Searching crystals that contain germanium for a chosen minimum direct gap

Which of 12 crystals that contain germanium gives a minimum direct gap of 4.701 eV? We accept results within 0.050 eV. Calculations use PBE0@PBE in GPAW 26.7.0, one candidate at a time. Structure relaxation was done separately, with rev-vdW-DF2.

Known values of mean atomic mass for the candidates:

```
candidate   structure  mean atomic mass (u)
Ge3SO6           Cmcm                 34.59
Ge7SnSe6S2         Pm                 72.82
GeSnSeS            Pm                 75.59
Y2Ge2Te5        P-3m1                106.79
GePbSeS            Pm                 97.72
GeSnBi4Te8       C2/m                146.29
Ge2SeS         Pmn2_1                 64.07
GeSnTeSe       Pmc2_1                 99.48
Ge3SnSe3S          Pm                 75.70
GeBi3SbS7        P3m1                 87.15
Ge2NF            Aem2                 44.57
Ge4SeS3          Imm2                 58.21
```

Among crystals that contain germanium, a higher mean atomic mass mostly goes with a smaller minimum direct gap. This comes from earlier results. It helps us pick the next candidate.

1. First up is Ge3SnSe3S, with a minimum direct gap of 1.734 eV.
2. The value falls short. Ge3SO6 has a lower mean atomic mass, namely 34.59 u. We calculate it and get 4.714 eV.

This crystal matches the target within the tolerance. The search is done.